# A target maximum zone-centre phonon frequency without LO shift among crystals that contain tantalum

Goal: among 10 crystals that contain tantalum, one with a maximum zone-centre phonon frequency without LO shift of 821.58 cm⁻¹, within 30.00 cm⁻¹. The maximum zone-centre phonon frequency without LO shift is calculated per candidate with BEEF-vdW in VASP. The mean atomic mass needs no new calculation. Its values for all candidates are:

| candidate | mean atomic mass (u) |
|---|---|
| TaPt (P4/mmm) | 188.01 |
| ScTaSn2O6 (Fm-3m) | 55.93 |
| TaCuRu2 (Heusler) | 111.66 |
| TaCu2 (P6/mmm) | 102.68 |
| Ca2ScTaO6 (Fm-3m) | 40.21 |
| TaCo2Ru (P4/mmm) | 99.97 |
| TaPd (P4/mmm) | 143.69 |
| TaAl3 (I4/mmm) | 65.47 |
| TaRh (P4/mmm) | 141.93 |
| TiTaAlW (P4mm) | 109.91 |

The search is guided by earlier results for crystals that contain tantalum: where the mean atomic mass is higher, the maximum zone-centre phonon frequency without LO shift is mostly lower.

The first candidate is TaPd. Its maximum zone-centre phonon frequency without LO shift comes out as 173.00 cm⁻¹. The result falls short of the target. We pick a crystal with a lower mean atomic mass, Ca2ScTaO6 at 40.21 u, and obtain 877.20 cm⁻¹. Drawing a straight line through the last two results gives a mean atomic mass of about 48.38 u for the target. Next, then, is ScTaSn2O6 (55.93 u), with 826.48 cm⁻¹. With this result the target of 821.58 cm⁻¹ is met, and the search among the crystals is complete.